## Zr2ZnInNi (Cmmm): the pressure at which a target mean nearest-neighbour distance is reached

Sought is the pressure at which Zr2ZnInNi (Cmmm) has a mean nearest-neighbour distance of 2.5816 Å (within 0.0030 Å). Calculations with PET-OMAD-S in UPET 0.3.1 are used for this. Runs may be carried out at 0, 2.5, 5 and 10 GPa, and at no other settings.

The first run is made at 0 GPa, and 2.6112 Å is obtained. It is known that pressure usually brings the atoms closer together. With the current value too high, the search was therefore moved to 5 GPa, which gave 2.5805 Å.

The result lies close enough to the target, and no further runs are needed. In total, two runs were made. About 4.82 GPa is obtained by interpolation as the setting for exactly 2.5816 Å.